Finding the pressure at which HfNbNi2 (P4/mmm) reaches a chosen minimum optical phonon frequency

For HfNbNi2 (P4/mmm), the question is what pressure gives a minimum optical phonon frequency of 100.42 cm⁻¹, within 0.90 cm⁻¹. Runs at different settings were calculated in VASP with PBEsol. No settings other than 0, 3, 6 and 9 GPa can be used in the calculations.

The first run, at 6 GPa, gives 108.41 cm⁻¹.

So far the value is too high, and one run cannot tell which way to go. The second run, at 3 GPa, gives 100.91 cm⁻¹.

Since this lies within the tolerance, no further runs are needed.